The task is to find the biaxial strain in the (111) plane at which MnSi (P2_13) has a maximum atomic spin moment of 1.030 μB, to within 0.005 μB. The calculations use PBE in Quantum ESPRESSO. The choice of settings is limited to 0, +1, +2 and +3 %.

At 0 %, the first calculation yields 0.994 μB. The first result, taken at an end of the range, was too low. This leaves only one direction open. Running with +2 % gives 1.044 μB.

Fitting a straight line to the last two results puts the target near +1.4 %. The run at +1 %, the nearest setting, gives 1.020 μB. Both neighbouring settings, +1 % and +2 %, miss the tolerance, although the target of 1.030 μB lies between their results. The search therefore reports +1 % as the closest, with 1.020 μB. Interpolating linearly between the two results gives an estimate of about +1.4 %.